We sought the pressure at which the density of Sc2GaN3 (Immm) reaches 5.19 g/cm³ within 0.02 g/cm³, using r2SCAN calculations in VASP. Calculations are available only at the following settings: 0, 5, 10 and 20 GPa.

At 0 GPa, the calculation gives 5.14 g/cm³. It is known that pressure raises the density. As the value so far was too low, the search moved to 10 GPa, where the result was 5.36 g/cm³. The runs at 0 GPa and 10 GPa enclose the target, and the next run, at 5 GPa, gives 5.26 g/cm³. Between the neighbouring settings 0 GPa and 5 GPa, the computed values enclose the target of 5.19 g/cm³, yet both lie outside the tolerance. The best available result is therefore that of 0 GPa, 5.14 g/cm³. On linear interpolation, the target would be reached at approximately 2.1 GPa.